The biaxial strain in the (0001) plane at which the strain normal to the plane of CrAgTeSe (R3m) reaches 4.738 %, within 0.400 %, was sought by calculations at the optB88-vdW level with VASP. Runs are available at -3, -1.5, +1.5 and +3 % only.

At -1.5 %, a value of 2.206 % was obtained in the first run.

A value that is too low has been obtained up to this point. Since a crystal that is stretched in a plane usually gets thinner across it, the setting -3 % is selected next, and the result is 4.743 %. This lies within the tolerance, and the search is ended.